Using GLLB-SC in GPAW, we calculate the band gap of 8 crystals of space group R-3m one at a time until one comes to 1.690 eV, within 0.200 eV. We take the structures as relaxed with HSE06, a separate method from the one behind the tabulated values.

The table below gives the known mean atomic mass of each candidate.

```
candidate  mean atomic mass (u)
MgCN2                      16.1
CdCN2                      38.1
InAgO2                     63.7
ZnCN2                      26.4
CuScO2                     35.1
ScCuSe2                    66.6
HgCN2                      60.2
BaGeF6                     40.5
```

Earlier results for crystals of space group R-3m show that those with a higher mean atomic mass mostly have a smaller band gap. This guides the choice of the next candidate. The search begins with ZnCN2, which gives 3.639 eV. The result lies above the target. We therefore move to CdCN2, with a higher mean atomic mass of 38.1 u, and obtain 3.986 eV. The result for CdCN2 runs against the guide and away from the target, which shows that the mean atomic mass alone does not settle the matter. The search continues. To bring the value down, we pick HgCN2, whose mean atomic mass of 60.2 u is higher. This yields 1.715 eV. So this crystal is the answer, matching 1.690 eV closely enough.